Which of the crystals that contain strontium has the elastic constant C33 we need

The question for this entry: which of 16 crystals that contain strontium has an elastic constant C33 of 297.6 GPa, within 10.0 GPa? We calculate the elastic constant C33 with MACE-MPA-0 in MACE 0.3.16, one candidate at a time.

Earlier calculations give the formation energy for each candidate, as listed below.

| candidate | structure | formation energy (eV/atom) |
|---|---|---|
| BaSrCd4As4 | P-3m1 | -0.6390 |
| Sr3Zr2RuO9 | P4/mmm | -2.8570 |
| SrCaRh3O8 | R3m | -1.6166 |
| SrCd2Sb2 | P-3m1 | -0.5210 |
| Ba2SrRu3O9 | P4/mmm | -1.8711 |
| BaSr2Hf3O9 | P4/mmm | -3.5240 |
| SrHfAl2O6 | P-3m1 | -3.1165 |
| Sr3Ta2SnO9 | P4/mmm | -2.7938 |
| SrGe2PbO6 | P4/mmm | -1.8946 |
| SrCd2Bi2 | P-3m1 | -0.3897 |
| SrMgSO | R3m | -2.0784 |
| SrCaZr2O6 | P4/mmm | -3.2876 |
| Ba4SrO5 | I4/m | -2.6321 |
| Na5Sr2As3 | I4/mmm | -0.5951 |
| SrMgCuP2 | P3m1 | -0.6883 |
| Sr3GeTe | P3m1 | -0.8345 |

For crystals that contain strontium, earlier results show an elastic constant C33 that is mostly lower where the formation energy is higher. We let this guide which candidate to try.

Our first calculation is for SrMgSO: 138.2 GPa. That is too low, so next we take a crystal with a lower formation energy: BaSr2Hf3O9, whose formation energy is -3.5240 eV/atom. It gives 320.0 GPa. Drawing a straight line through the last two points, we expect the target near a formation energy of -3.3459 eV/atom. So we take SrCaZr2O6 (-3.2876 eV/atom) and get 322.0 GPa. The value for SrCaZr2O6 moved the wrong way, which shows that the formation energy is not the whole story. We keep going. To bring the value down we choose a higher formation energy: SrHfAl2O6 has -3.1165 eV/atom and gives 302.1 GPa. That meets the target of 297.6 GPa within the tolerance, and the search stops here.